## Sc5InN6 (Cmmm): adjusting biaxial strain in the (001) plane to obtain a required mean nearest-neighbour distance

For Sc5InN6 (Cmmm), the question is which biaxial strain in the (001) plane yields a mean nearest-neighbour distance of 2.17 Å, within 0.01 Å. The answer is sought through MACE-MPA-0 calculations performed with MACE 0.3.16. The admissible settings are limited to -3, -2, -1 and 0 %.

The search begins at 0 %, which gives 2.24 Å. At this stage the result is too high. It is known that stretching a crystal usually moves its atoms apart. The search therefore moves to -2 %, where the value is 2.19 Å. A straight line through the last two runs reaches the target at about -2.8 %. The nearest available setting, -3 %, gives 2.17 Å. With this result inside the tolerance, the search stops.